# Controlling the density of states near the Fermi level of Ta2C (CdI2 type) with the thickness of a film with (10-10) faces

The task is to find the thickness of a film with (10-10) faces that gives Ta2C (CdI2 type) a density of states near the Fermi level of 0.974 states/eV per atom within 0.020 states/eV per atom. Each run is a rev-vdW-DF2 calculation in CP2K. Before these calculations, the structures had been relaxed with PBEsol. Only 5.4, 8, 10.7 and 13.4 Å are available as settings for the runs.

At 10.7 Å, the first calculation gives 0.682 states/eV per atom. This falls short of the target. A second run at 5.4 Å is needed to see which way to move, and it gives 0.969 states/eV per atom. That meets the target within the tolerance, and the search ends there.